An ionisation energy of 5.41 eV, within 0.03 eV, is the target of this search among 11 films that contain phosphorus. For each candidate, the ionisation energy is obtained from a separate LDA calculation in Quantum ESPRESSO. These calculations were performed on structures that had already been relaxed at the PBE level. The band gap of each candidate, known from earlier calculations, is listed below.

```
candidate         crystal structure                   film  band gap (eV)
Al2GaP2N(100)                 I-4m2                  7.3 Å            0.8
GaInAsP(11-20)                  R3m                  8.3 Å            1.0
AlB2P3(110)                  Cmc2_1                 10.3 Å            1.0
Al3PN2(110)                  Cmc2_1                  5.0 Å            1.9
Al4SbAsP2(11-20)                R3m                 10.1 Å            0.4
In2PN(11-20)                   P3m1                  3.9 Å            1.4
Ge15P2N18(0001)                   –  8 Å, P at the surface            0.9
InP(110)                zinc blende                  8.4 Å            1.1
InBP2(11-20)                    R3m                  7.4 Å            0.5
Al5SbAs3P(11-20)                R3m                  8.2 Å            0.9
AlInAsP(11-20)                 P3m1                 10.3 Å            1.1
```

For films that contain phosphorus, it is known from earlier results that a larger band gap is mostly accompanied by a higher ionisation energy. This trend is used to select the next candidate.

1. A first calculation is made for Al5SbAs3P(11-20), yielding 5.37 eV.
2. A larger band gap is sought in the next candidate because the last result lies below the target. This leads to GaInAsP(11-20), with 1.0 eV, which gives 5.31 eV.
3. The result for GaInAsP(11-20) moved away from the target, contrary to the rule of thumb, which shows that the band gap is not the only factor. The search is continued. A larger band gap is sought in the next candidate because the last result lies below the target. This leads to InP(110), with 1.1 eV, which gives 5.41 eV.

The target is thereby met within the tolerance, and this crystal is taken as the one looked for.